## Selecting from crystals of space group I-4m2 by band gap

The question here is which of 16 crystals of space group I-4m2 has a band gap of 0.41 eV, within 0.10 eV. The band gap is calculated one candidate at a time with r2SCAN+rVV10 in VASP 6.6.1. Before these calculations, all structures were relaxed with PBEsol. Each candidate's mean atomic mass, which is known beforehand, is given below.

| candidate | mean atomic mass (u) |
|---|---|
| In5SbAs2P2 | 90.77 |
| Mg4CdS5 | 36.99 |
| ZrTiO4 | 33.85 |
| TaVO4 | 49.31 |
| Al5As3P2 | 42.16 |
| FeSbO4 | 40.27 |
| La2TeSO | 90.70 |
| Ga3Sb2P | 80.61 |
| Al5SbAs2P2 | 46.85 |
| HfWO4 | 71.05 |
| Si4Ge5Sn | 59.42 |
| TaSi4Ge5 | 65.64 |
| Cd2HgS3 | 86.93 |
| Ga5SbAs2P2 | 68.22 |
| LaNb2AgO7 | 49.51 |
| HfCoWSi2 | 95.49 |

Since earlier results for crystals of space group I-4m2 show that a higher mean atomic mass mostly goes with a smaller band gap, the mean atomic mass serves as a guide in this search.

We start with Al5As3P2, which gives 1.71 eV. Since the value is too high, the next candidate is HfWO4, with a higher mean atomic mass of 71.05 u. Its result is 0.00 eV. A straight line through the last two results places the target at a mean atomic mass of about 64.12 u. The closest remaining candidate is TaSi4Ge5 (65.64 u), which gives 0.00 eV. Since the value is too low, the next candidate is Si4Ge5Sn, with a lower mean atomic mass of 59.42 u. Its result is 0.40 eV. This is the crystal that was looked for, so the search ends here.